## Biaxial strain in the (11-20) plane required for a given minimum direct gap of MgSiO3 (R-3)

This search looks for the biaxial strain in the (11-20) plane that gives MgSiO3 (R-3) a minimum direct gap of 7.51 eV, allowing 0.05 eV. All runs are done in VASP with r2SCAN. Runs are possible only at the following settings: -3, -1.5, 0, +1.5 and +3 %.

Run 1 is made at 0 %. Result: 7.22 eV. Since the value is too low and its dependence on the setting is not yet known, a second run is made at -1.5 %. It gives 7.40 eV.

A straight line through the two latest results gives about -2.4 %. The nearest setting that can be used is -3 %. It gives 7.52 eV. That lies within the tolerance, so no further run is needed. Total: three runs.